The search covers 11 crystals that contain lutetium, with the goal of a minimum direct gap of 2.758 eV to within 0.080 eV. Candidates are calculated one by one with RPBE as implemented in Quantum ESPRESSO. Structural relaxation was done separately, with PBE, before the properties were calculated. The following table gives the known mean atomic mass of every candidate.

```
candidate	structure	mean atomic mass (u)
Lu4S3O3	Cm	84.4
LaLuGa2O6	P4/mmm	54.9
La2LuAlO6	Cm	57.6
LuYAl2O6	R32	41.4
LuNbO4	P-4m2	55.3
Lu2ZrS2N2	P-6m2	76.2
La2LuYO6	Cm	63.8
LuAl2BiO6	R32	53.4
La2LuScO6	Cm	59.4
LuTaO4	I-4m2	70.0
BaCaLuAsO6	F-43m	52.3
```

In earlier results for crystals that contain lutetium, those with a higher mean atomic mass mostly had a smaller minimum direct gap. The search relies on this trend when choosing candidates.

1. The calculation for LuNbO4, the first candidate, gives 2.146 eV.
2. Because the last result is too low, the search moves to a crystal with a lower mean atomic mass, namely BaCaLuAsO6 (52.3 u). The result is 3.210 eV.
3. The last two results, joined by a straight line, indicate a mean atomic mass of about 53.6 u. The next candidate is therefore LuAl2BiO6, whose mean atomic mass of 53.4 u is closest, and the calculation gives 2.702 eV.

Since this result is within the tolerance of the target value, the search among the candidates is complete.